We searched for the biaxial strain in the (0001) plane that gave GaN (wurtzite) a volume per atom of 11.559 Å³, within 0.030 Å³. The calculations used PBEsol in the unnamed code. Runs were possible only at -2, -1, 0, +1 and +2 %.

At 0 %, the first run gave 11.371 Å³.
Stretching a crystal usually gives it more volume. The value so far was too low, so this fixed the side to search. We ran +2 % and obtained 11.717 Å³.
We drew a straight line through the last two results. It hit the target near +1.1 %. We ran the closest setting, +1 %, and got 11.544 Å³.
This was within the tolerance. The search stopped.